### Search among crystals that contain tungsten for a target formation energy

We have been working through 9 crystals that contain tungsten to find one with a formation energy of −0.38 eV/atom, within 0.08 eV/atom, by calculating the formation energy of each candidate in turn with PBE in VASP. For each candidate we already had the mean atomic mass, as shown in the following table.

| candidate | structure | mean atomic mass (u) |
|---|---|---|
| HgWTeO6 | P-42_1m | 68 |
| Ti4W3MoC4N4 | P3m1 | 59 |
| Hf4WN5 | I4/mmm | 97 |
| Li2IrWO6 | R-3 | 49 |
| MnGa2Ni3W2 | Pn-3m | 92 |
| Nb3WO8 | P2/m | 49 |
| Li6WSiO8 | P-42m | 24 |
| Ir2RuWO8 | Cmmm | 66 |
| Mg2WMoO8 | C2 | 38 |

The selection was guided by the trend seen earlier for crystals that contain tungsten, in which a higher mean atomic mass mostly comes with a higher formation energy. For Li2IrWO6, the first candidate, the formation energy turned out to be −1.71 eV/atom. With the value below the target, we moved to MnGa2Ni3W2, whose mean atomic mass of 92 u is higher, and found 0.01 eV/atom. That was higher than wanted, so the search continued with HgWTeO6, which has a lower mean atomic mass at 68 u. Its result was −1.34 eV/atom. Taken together, the results so far and the rule that guided the search place the wanted crystal at a mean atomic mass between 68 u and 92 u, yet none of the untried candidates falls in that range, so the search ends here without a match. The closest result was that of MnGa2Ni3W2, at 0.01 eV/atom.